Searching films that contain aluminium for a given work function

Which of these 16 films that contain aluminium has a work function of 4.32 eV, within 0.05 eV? We find out by calculating work function for one candidate after another with PBE in GPAW. Earlier calculations give us the mean nearest-neighbour distance for each candidate, listed here:

```
candidate,crystal structure,film,mean nearest-neighbour distance (Å)
VAl(110),P4/mmm,7.6 Å,2.6135
TiAl3Ga(001),–,"10 Å, Ga at the surface",2.7133
TiAl3Pt(001),–,"10 Å, Pt at the surface",2.6208
TiNbAlC(11-20),P-6m2,4.6 Å,2.2384
AlGa(100),Aem2,9.1 Å,2.6107
Al2Cu(110),antifluorite,12.3 Å,2.5080
NbAl2Ni(100),I-4m2,3.8 Å,2.5383
MnAlGe(100),–,"10 Å, Mn at the surface",2.5098
AlCu2Mo(110),P4/mmm,7.9 Å,2.5106
NaAlGe(100),P4/nmm,8.4 Å,2.7573
AlBSbAs(11-20),R3m,5.8 Å,2.2125
Li5Mg6Al9(100),–,"10 Å, Mg at the surface",2.8042
Al4CuRu(11-20),R-3m,4.1 Å,2.4634
AlSb(100),I-4m2,5.5 Å,2.9030
Al3Ag(010),C2/m,7.4 Å,2.7662
SrAlGe(11-20),P-6m2,6.5 Å,2.7670
```

So to pick the next candidate, we lean on what earlier results show for films that contain aluminium: those with a larger mean nearest-neighbour distance mostly have a smaller work function.

The first candidate is Al3Ag(010), which gives 4.06 eV.

Since the result is below the target, we pick VAl(110) with its smaller mean nearest-neighbour distance of 2.6135 Å. That gives 4.24 eV.

A linear estimate from the last two runs points to a mean nearest-neighbour distance of around 2.5456 Å. So next is NbAl2Ni(100), at 2.5383 Å, and the result is 3.93 eV.

So NbAl2Ni(100) took us further from the target, even though mean nearest-neighbour distance said otherwise. Mean nearest-neighbour distance is only a rough guide, and the search continues. Since the result is below the target, we pick Al4CuRu(11-20) with its smaller mean nearest-neighbour distance of 2.4634 Å. That gives 4.33 eV.

That matches the target of 4.32 eV within the tolerance, so this crystal is the one we wanted.